Among 8 crystals of four elements, one with a minimum direct gap of 0.918 eV, within 0.090 eV, is wanted. The calculations are done with r2SCAN in the unnamed plane-wave code, candidate by candidate. For each candidate we already have the volume per atom from previous calculations:

<table>
<tr><th>candidate</th><th>volume per atom (Å³)</th></tr>
<tr><td>Sr2ZrTiO6 (Fm-3m)</td><td>13.034</td></tr>
<tr><td>Sr2CaTi3O9 (P4/mmm)</td><td>11.762</td></tr>
<tr><td>Mg2ZrHfO6 (Fm-3m)</td><td>13.464</td></tr>
<tr><td>Sr2GaSbO6 (P4/mmm)</td><td>12.369</td></tr>
<tr><td>AlGa2Sb2As (C222_1)</td><td>26.793</td></tr>
<tr><td>Th2BrN2Cl (P2_1/m)</td><td>20.570</td></tr>
<tr><td>Al2GaB2As5 (Imm2)</td><td>18.928</td></tr>
<tr><td>Zn5HgTe5S (P3m1)</td><td>28.113</td></tr>
</table>

Earlier results for crystals of four elements show that those with a larger volume per atom mostly have a smaller minimum direct gap. We use this to guide the choice of the next candidate.

The search starts with Zn5HgTe5S, which gives 0.270 eV. That is too low. Moving to a smaller volume per atom, we take AlGa2Sb2As, whose volume per atom is 26.793 Å³. Its result is 0.788 eV. The value falls short of the target, so we go to a smaller volume per atom. For Th2BrN2Cl (volume per atom 20.570 Å³), the result is 3.150 eV. The search ends without finding the crystal. As the rule guiding the search and the results so far suggest, its volume per atom should be between 20.570 Å³ and 26.793 Å³. No candidate that has not yet been tried lies in this interval. Of the crystals computed, AlGa2Sb2As gave the closest value, 0.788 eV.